## Tuning the Fermi velocity of HfTe2 (CdI2 type) by varying the strain along [11-20] under uniaxial stress

In this example, the strain along [11-20] under uniaxial stress is sought at which the Fermi velocity of HfTe2 (CdI2 type) reaches 4.547 ×10⁵ m/s, within 0.020 ×10⁵ m/s. The question is answered by calculations with LDA in FLEUR. The crystal structures used here had been relaxed beforehand with a different method, r2SCAN+D3(BJ). It should be kept in mind that runs are possible at -1.6, -0.8, 0, +0.8 and +1.6 % and at no other settings.

The search is started at 0 %, where 4.279 ×10⁵ m/s is obtained. Here the result lies too low. To find out which way to go, a second run is needed, and it is made at +0.8 %. A value of 4.186 ×10⁵ m/s is obtained. From the last two runs, a straight line gives about -2.31 % for the target. The closest available setting, -1.6 %, is chosen, and 4.542 ×10⁵ m/s is found. The target is therefore met within the tolerance, and the search ends here after three runs.

The table below summarises the runs described above, listed in the order in which they were performed.

| strain (%) | mean Fermi velocity (×10⁵ m/s) |
|---|---|
| 0 | 4.279 |
| 0.8 | 4.186 |
| -1.6 | 4.542 |